Calculations with PBEsol in Quantum ESPRESSO 7.5 were run to find the biaxial strain in the (110) plane that brought the band gap of K2Si2O5 (I4_1/a) to 4.513 eV within 0.002 eV. The available runs covered -2, -1, 0, +1 and +2 %, and nothing in between or beyond.

At 0 %, the initial run yielded 4.498 eV. The result fell short of the target, and a single run did not show which way to go. A second run at +1 % gave 4.460 eV. The result moved away from the target. The search switched to the other side, at -1 %, which gave 4.509 eV. The step had not gone far enough. Going on to -2 % gave 4.514 eV. The tolerance was met, and the search ended here. Interpolation between the runs placed the exact value of 4.513 eV at about -1.80 %.

All runs from the steps above were collected in the table below, earliest first.

| strain (%) | band gap (eV) |
|---|---|
| 0 | 4.498 |
| 1 | 4.460 |
| -1 | 4.509 |
| -2 | 4.514 |